### Mean nearest-neighbour distance of Ce4Cu2AuPd (Pmmm) as a function of pressure

This search determines the pressure that gives Ce4Cu2AuPd (Pmmm) a mean nearest-neighbour distance of 2.9363 Å within 0.0030 Å. Each run is a PBE calculation in VASP 6.6.1. No runs can be made at settings other than 0, 1, 2, 3 and 4 GPa.

The search begins at 0 GPa, which gives 2.9811 Å. The last result is too high. Given that pressure usually brings the atoms closer together, the search moves to 2 GPa. This setting yields 2.9482 Å. From a straight line through the two latest points, the target lies at about 2.7 GPa. At 3 GPa, the nearest setting, the result is 2.9343 Å. This meets the target within the tolerance. The search ends after three runs.